The aim is to find the pressure at which the shortest interatomic distance of PbS (zinc blende) reaches 2.909 Å, within 0.010 Å. This is determined by calculations with PBE in the unnamed plane-wave code. No settings other than -2, -1, 0, 0.3, 0.7, 1.5, 3, 5, 7.5 and 10 GPa are accessible in the calculations.

The first run, at −2 GPa, gave 2.942 Å. It is known that pressure usually brings the atoms closer together. Because the current value is too high, 0 GPa was chosen next, and it yielded 2.879 Å.

A straight line through the last two runs reaches the target at about −0.95 GPa. The nearest available setting, −1 GPa, gave 2.908 Å. With 2.908 Å at −1 GPa, the target is met, and the search ends after three runs.